**Pressure required for a target mean nearest-neighbour distance in Ga2In2Se3S (P3m1)**

For Ga2In2Se3S (P3m1), runs with PET-MAD-S 1.6+D3(BJ) in UPET 0.3.1 were used to locate the pressure that gives a mean nearest-neighbour distance of 2.501 Å ± 0.001 Å. Calculations are available only at the following settings: 0, 0.5, 1 and 2 GPa.

At 0 GPa, the initial calculation yields 2.521 Å. As pressure usually brings the atoms closer together, and the value obtained so far was too high, the search continued with 0.5 GPa. The result was 2.516 Å.

A linear estimate from the last two results places the target near 2.00 GPa. The closest setting, 2 GPa, gives 2.501 Å. With this result the target of 2.501 Å is met within the tolerance, and the search ends.